### Searching among crystals of space group R-3m for a chosen shear modulus

Out of 11 crystals of space group R-3m, one is sought whose shear modulus equals 121 GPa within 4 GPa. The shear modulus is computed candidate by candidate with SevenNet-l3i5 in SevenNet. For each candidate, earlier calculations provide the volume per atom. They are summarised below.

```
candidate    volume per atom (Å³)
Hf2Ta3C5                    11.73
Al2AsP                      17.26
TiNbAl2Ru4                  14.57
FePdSi4                     14.23
Co2Ni3Si10                  13.11
ZrHf3N4                     11.83
Rh3Si2Se2                   15.46
TiCrC2                       9.24
TiSiO4                      20.62
Sn5Te2S3                    27.72
Cs4NbGaBr12                 40.07
```

Earlier results for crystals of space group R-3m show that the volume per atom and the shear modulus mostly move in opposite directions. This trend guides the choice of candidates.

FePdSi4 is calculated first. The result is 17 GPa. Too low a value calls for a smaller volume per atom. The candidate TiCrC2, with 9.24 Å³, is calculated next and gives 124 GPa. This crystal is therefore the one sought, and the search ends.